The aim is the biaxial strain in the (001) plane at which Zr3NbO8 (P-4m2) has a density of 6.38 g/cm³, to within 0.01 g/cm³. Calculations use PET-OMAD-S in UPET 0.3.1. The available settings are -3, -2, -1 and 0 %. No other setting can be run.

Starting at 0 %, the result is 6.29 g/cm³. It is known that stretching a crystal usually lowers its density. Because the current value is too low, the next run used −2 % and obtained 6.47 g/cm³. Drawing a straight line through the last two results puts the target near −1.0 %. The run at −1 %, the nearest setting, gives 6.38 g/cm³. That result is within the tolerance, and the search stops after three runs.